**Target volume per atom for MnInO3 (Cm): a search over the strain along [100] under uniaxial stress**

At which strain along [100] under uniaxial stress does the volume per atom of MnInO3 (Cm) come to 11.49 Å³, within 0.01 Å³? I answered this with calculations using PBEsol in VASP. Only -2.4, -1.2, 0, +1.2 and +2.4 % can be used as settings.

Starting at 0 %, I obtain 11.45 Å³.

I found the value to be too low. As stretching a crystal usually gives it more volume, the next setting to try was +1.2 %, and it gave 11.49 Å³. That is close enough to the target of 11.49 Å³, and no further runs were needed.